# Target lattice parameter a of ZnHgSeS (R3m): scan over pressure

We searched for the pressure that brought the lattice parameter a of ZnHgSeS (R3m) to 4.07 Å, within 0.01 Å, using PBE calculations in GPAW. Runs could be carried out only at 0, 1, 2 and 4 GPa.

A first run was made at 0 GPa. It gave 4.11 Å.

The result was too high, and it is known that pressure usually shortens the lattice parameters. The search therefore moved to 1 GPa, which gave 4.08 Å.

This was close enough to the target, and we stopped the search at that point.